To find the biaxial strain in the (100) plane at which ZrHfTi2Si2Ge2 (Pm) has a volume per atom of 16.52 Å³ (within 0.04 Å³), I ran r2SCAN calculations in GPAW. Runs are restricted to the following settings: -3, -2, -1 and 0 %.

The first run, at 0 %, gives 16.64 Å³.

So far the value is too high. The next setting follows from the fact that stretching a crystal usually gives it more volume, which points to -2 %. Its result is 16.27 Å³.

A straight line through the last two runs reaches the target at about -0.6 %. The nearest available setting is -1 %, which gives 16.45 Å³.

There is no setting between -1 % and 0 %, and the target of 16.52 Å³ sits between their results without either being within the tolerance. The closest is -1 %, giving 16.45 Å³. A linear estimate for the target is about -0.6 %.